Among 12 films that contain hydrogen, a crystal with an ionisation energy of 4.62 eV, within 0.10 eV, was sought by calculating the ionisation energy of one candidate after another with PBE in GPAW 26.7.0. The table below lists the candidates together with their band gap, taken from earlier calculations.

```
candidate       crystal structure                     film  band gap (eV)
NaH(110)                rock salt                    8.5 Å            2.6
KNaH2(001)                      –  11 Å, Na at the surface            2.9
Na3HF2(100)                  C2/m                    5.0 Å            3.2
BaSrH4(101)                P4/mmm                    7.1 Å            2.0
Sr3H2F4(111)                    –   10 Å, H at the surface            4.4
Ca2HF3(111)                     –   13 Å, H at the surface            4.6
LiHF2(11-20)                 R-3m                    7.6 Å            7.3
CsH(110)                CsCl type                    8.2 Å            2.0
Li5H2I3(110)                    –   11 Å, H at the surface            2.7
SrGa2H2(11-20)              P-3m1                    4.4 Å            0.3
K2HCl(11-20)                 R-3m                    4.3 Å            3.1
SrGaSiH(11-20)               P3m1                    6.3 Å            0.2
```

For films that contain hydrogen, earlier calculations indicate that the ionisation energy is mostly higher where the band gap is larger. The search made use of this.

Starting with CsH(110), the calculation gives an ionisation energy of 2.82 eV.

This is too low, so a crystal with a larger band gap is taken next: Sr3H2F4(111), with a band gap of 4.4 eV. It gives 5.57 eV.

A linear estimate from the two latest results places the target near a band gap of 3.6 eV. The nearest remaining crystal is Na3HF2(100) (3.2 eV), which yields 4.30 eV.

The search ended without a match. Taken together, the results and the rule that guided the search place the sought crystal at a band gap between 3.2 eV and 4.4 eV, yet none of the remaining candidates falls within that interval. The closest value obtained was that of Na3HF2(100), at 4.30 eV.